Find the biaxial strain in the (001) plane that brings the density of NbVZn6 (P4/mmm) to 7.520 g/cm³ within 0.020 g/cm³. Calculations use PBE in GPAW 26.7.0. The runs are restricted to -1.5, 0, +1.5 and +3 %, and no other settings are available.

Starting at −1.5 %, the calculation gives 7.754 g/cm³. At present the value is too high. It is known that stretching a crystal usually lowers its density, so the search moves to +1.5 %. This gives 7.519 g/cm³. This falls within the tolerance, which ends the search. Exactly 7.520 g/cm³ corresponds, by interpolation, to about +1.49 %.